# Searching among crystals that contain tin for a given effective electron mass

The task is to find, among 12 crystals that contain tin, a crystal with an effective electron mass of 0.496 mₑ, to within 0.010 mₑ. Each candidate is calculated separately with PBE in the unnamed code.

Earlier calculations provide a useful starting point. The table lists the band gap of every candidate.

```
candidate,band gap (eV)
GeSnO2 (Imma),0.85
Ge3Sn3N8 (R3),0.46
ZrGeSn2O8 (I-4),1.90
Cs2SnI3Cl3 (Fmm2),0.85
SrHfSnPbO6 (Pmmm),3.25
Mg3ZrSn2O9 (P-3m1),1.41
TaInSn2O6 (P4/mmm),1.59
SiGeSnO6 (P1),2.89
HgSnPb4Se6 (P-3m1),0.32
SiSn3O8 (Pmmm),0.84
SiGeSn2O8 (Cmm2),1.19
SnSiO4 (Immm),1.94
```

Earlier results for crystals that contain tin show that those with a larger band gap mostly have a larger effective electron mass. We use this to guide the choice.

The first candidate is ZrGeSn2O8, which gives 0.267 mₑ.

We are below the target, so the next crystal should have a larger band gap. SrHfSnPbO6 fits, with 3.25 eV, and gives 0.497 mₑ.

That is close enough to 0.496 mₑ, and the search ends with this crystal.